### Searching among crystals that contain carbon for a particular density

I had 11 crystals that contain carbon and wanted one with a density of 11.19 g/cm³, give or take 0.20 g/cm³. Using SevenNet-0 in SevenNet, I calculated the density for one candidate after another.

I started from the known mean atomic mass of each candidate:

| candidate | mean atomic mass (u) |
|---|---|
| TaNbC (P3m1) | 95.3 |
| TaNbSiC (R3m) | 78.5 |
| ZrTiCN (P4/mmm) | 41.3 |
| NbSi4C5 (I-4m2) | 26.5 |
| V2AsC (P6_3/mmc) | 47.2 |
| ZrHf2MoC4 (C2/m) | 74.0 |
| GaAg2BC2 (P-6m2) | 53.4 |
| Ta3NbCr2C6 (P3) | 67.7 |
| V4AsC2Cl (P-6m2) | 42.3 |
| HfTi2C3 (P-3m1) | 51.7 |
| Zr6C5N (P-3m1) | 51.8 |

Earlier results offer a useful hint for crystals that contain carbon. Those with a higher mean atomic mass mostly also have a higher density, so I chose with that in mind.

The search opens with Ta3NbCr2C6, whose density turns out to be 9.90 g/cm³.

The value is too low, so the next candidate has a higher mean atomic mass: TaNbSiC, at 78.5 u, giving 9.15 g/cm³.

That step with TaNbSiC took me further from the target, which shows that the mean atomic mass is not everything. The search goes on. Falling short of the target, I turned to a crystal with a higher mean atomic mass, TaNbC at 95.3 u. It gives 11.16 g/cm³.

That value is what I was looking for, so the search ends with this crystal.